### Which of the crystals of space group P4/mmm has the wanted phonon-limited resistivity at 300 K

Calculations with r2SCAN in the unnamed code, one candidate at a time, should find which of 11 crystals of space group P4/mmm has a phonon-limited resistivity at 300 K of 44.9 μΩ cm within 2.0 μΩ cm. For each candidate, the Fermi velocity is already known from earlier calculations:

```
candidate  mean Fermi velocity (×10⁵ m/s)
AlNiCu2                             5.809
ZnPd                               11.175
TiTaGe2                             4.412
Ti2CN                               6.280
Ti2GaMo                             3.864
Ta3Mo                               5.563
Ta3In                               4.021
AlGaNi2                             7.095
Ti2CuW                              3.417
TiVGe2                              2.616
In2Ir                               8.613
```

Earlier results for crystals of space group P4/mmm guide the search. In these crystals, the phonon-limited resistivity at 300 K is mostly lower when the Fermi velocity is higher.

A first calculation for AlNiCu2 yields 7.0 μΩ cm. The value falls short, so the search moves to a lower Fermi velocity. TiVGe2, at 2.616 ×10⁵ m/s, returns 91.2 μΩ cm. From a straight line through the last two results, the target corresponds to a Fermi velocity of about 4.372 ×10⁵ m/s. Of the crystals left, TiTaGe2 (4.412 ×10⁵ m/s) fits best and returns 44.9 μΩ cm. So the search ends here, with the crystal it looks for.